Density of crystals of space group P4/mmm: search for a target value

Among 10 crystals of space group P4/mmm, one with a density of 7.4 g/cm³, to within 0.2 g/cm³, is sought. Each candidate is calculated in turn with RPBE in VASP 6.6.1. For each candidate, the mean atomic mass is known in advance:

```
candidate  mean atomic mass (u)
ZrHfPb2O6                 78.01
Ti2MnRh                   63.40
HfNbC2                    73.85
TiAl                      37.42
Ti2NbAl5                  40.44
Ti2TaAl5                  51.45
ZrHfC2                    73.43
OsTcO6                    47.90
LaLu2YO6                  67.38
ZrHfSn2O6                 60.31
```

The choice among crystals of space group P4/mmm is guided by earlier results. Within crystals of space group P4/mmm, a higher mean atomic mass mostly comes with a higher density. ZrHfSn2O6 comes first and gives a density of 6.8 g/cm³. Too low, so the search moves to a higher mean atomic mass. Ti2MnRh, with 63.40 u, gives 7.4 g/cm³. This is the crystal that was looked for, and the search ends.